Setting the density of GaP (zinc blende) by variation of share of P replaced by As

Calculations (PBEsol+D3, SIESTA 5.4.2) are used to find at which share of P replaced by As the density of GaP (zinc blende) equals 4.498 g/cm³, to within 0.060 g/cm³. No settings other than 0, 25, 50, 75 and 100 % can be run.

The search begins at 50 %, which gives 4.768 g/cm³. Result too high. A second setting, 0 %, is tested to fix the direction. It gives 4.156 g/cm³. By a straight line through the two latest results, the target lies at about 28 %. The run at 25 %, nearest to it, gives 4.474 g/cm³. The value is within the tolerance, and the search was stopped here, after three runs.